Here the question is which of 13 crystals that contain carbon reaches an elastic constant C44 of 54.9 GPa within 6.0 GPa, answered by calculating one candidate at a time with PET-OMat-S in UPET.

The formation energy of each candidate, known from earlier calculations, is listed in the following table.

| candidate | structure | formation energy (eV/atom) |
|---|---|---|
| Lu2MgC2 | P-3m1 | -0.07 |
| Si11C | R3 | 0.09 |
| Zr2HfCN2 | P-3m1 | -1.57 |
| HfTa2SiC2 | P3m1 | -0.61 |
| Mn4AlInC2 | P-6m2 | -0.14 |
| SrAs2C | R-3m | 0.15 |
| GeSn3C2 | P6_3mc | 0.72 |
| Mg3InC | Pm-3m | 0.12 |
| PrRu3C2 | P6/mmm | 0.00 |
| VIn2CS | P-6m2 | 0.18 |
| TiNb2CN2 | I4mm | -1.06 |
| TiNbC2 | P6_3mc | -0.25 |
| Hf6TaC4N3 | R3m | -1.25 |

Among crystals that contain carbon, a higher formation energy has mostly gone with a lower elastic constant C44 in earlier results, and the choice of candidates follows this trend.

1. For PrRu3C2, the first candidate, the result is 100.5 GPa.
2. The value lies above the target. The search therefore moves to GeSn3C2, whose formation energy of 0.72 eV/atom is higher, and obtains 36.5 GPa.
3. Since the value is below the target, the next choice is VIn2CS, whose formation energy is lower at 0.18 eV/atom. The result is 8.5 GPa.
4. Contrary to the rule of thumb, the value for VIn2CS lies further from the target, which indicates that the formation energy alone does not decide the outcome. Since the value falls short, a candidate with a lower formation energy comes next. That is Si11C (0.09 eV/atom), which gives 53.8 GPa.

This matches 54.9 GPa within the tolerance, and the search ends with this crystal.